## Biaxial strain in the (0001) plane at which LaLuSO2 (P3m1) attains the wanted in-plane stress

At which biaxial strain in the (0001) plane does the in-plane stress of LaLuSO2 (P3m1) come to -2.0 GPa, within 0.2 GPa? This is answered by PBE calculations carried out in SIESTA. Results can be obtained at -1.5, -0.75, +0.75 and +1.5 % and at no intermediate or additional settings.

The calculation at +1.5 % yields 1.9 GPa. It is known that more stretching needs more tensile stress. With the current value too high, +0.75 % was therefore chosen next, and 1.0 GPa was obtained. Linear estimation from the last two runs gives about -1.75 %. The run is made at -1.5 %, the closest available, with the result -2.1 GPa. This result lies within the tolerance of the target value, so no further runs were made.